**Finding the biaxial strain in the (110) plane that gives GaN (zinc blende) a chosen band gap**

At which biaxial strain in the (110) plane does the band gap of GaN (zinc blende) reach 1.754 eV, within 0.020 eV? Calculations with r2SCAN in the unnamed code answer this. Calculations are available only at the following settings: -1.2, 0, +1.2 and +2.4 %.

At 0 %, the first calculation gives 2.168 eV. This lies above the target. To learn which way the value moves, we add a run at −1.2 %, and it gives 2.225 eV. Moving in that direction made things worse, so we try +2.4 % on the opposite side and obtain 1.759 eV. The result lies within the tolerance, so no further runs are needed.